The task was to set the biaxial strain in the (010) plane so that Mg3B2O6 (Pnnm) had a mean nearest-neighbour distance of 1.5726 Å, within 0.0010 Å. Calculations with PET-OMat-S in UPET answered it. Runs were possible only at -4.5, -3, -1.5 and 0 %.

First we tried 0 %. That gave 1.5797 Å. Stretching a crystal usually moves its atoms apart. The value so far was too high, so this fixed the side to search. We ran −3 % and obtained 1.5638 Å. We drew a straight line through the last two results. It hit the target near −1.3 %. We ran the closest setting, −1.5 %, and got 1.5727 Å. This was within the tolerance. The search stopped.